# Searching over thickness of a film with (110) faces for a target ionisation energy in GaAlSb2 (I-42d)

Here we search for one setting. What thickness of a film with (110) faces brings the ionisation energy of GaAlSb2 (I-42d) to 4.809 eV? We accept any result within 0.007 eV. The runs use CP2K with LDA. A note on structures. These were relaxed with HSE06 before the calculations here. Keep in mind that we cannot pick any setting we like. Runs exist for 4.3, 8.7, 13 and 17.4 Å and nothing else.

First try: 8.7 Å. This gives 4.870 eV. We are too high, and one point says nothing about the slope. Next we run at 13 Å, and get 4.812 eV. That meets the tolerance. No further runs are needed.